The aim was to identify, among 10 sheets that contain magnesium, a crystal whose ionisation energy is 8.20 eV to within 0.20 eV, with each candidate calculated in turn by r2SCAN+D3(BJ) in VASP.

For each candidate, the table below gives the band gap obtained in earlier calculations.

```
candidate          form  band gap (eV)
MgCl2          4 layers           6.66
MgH2O2         3 layers           4.09
Mg3ICl5    single layer           5.86
Mg2H2O3    single layer           3.39
MgZnI4     single layer           2.53
MgAl2H8        3 layers           5.28
MgI2       single layer           4.26
MgCd2Cl6       2 layers           4.68
MgCdH4O4   single layer           3.21
CaMg2Cl6       2 layers           6.03
```

Among sheets that contain magnesium, a larger band gap has mostly gone with a higher ionisation energy in earlier results, and the choice of candidates is guided by this. The first candidate is MgI2, with a calculated ionisation energy of 6.73 eV. Since the result falls short of the target, we moved to a larger band gap and calculated MgAl2H8 (5.28 eV), obtaining 8.13 eV. As this value agrees with 8.20 eV within the tolerance, this is the crystal sought, and the search ends here.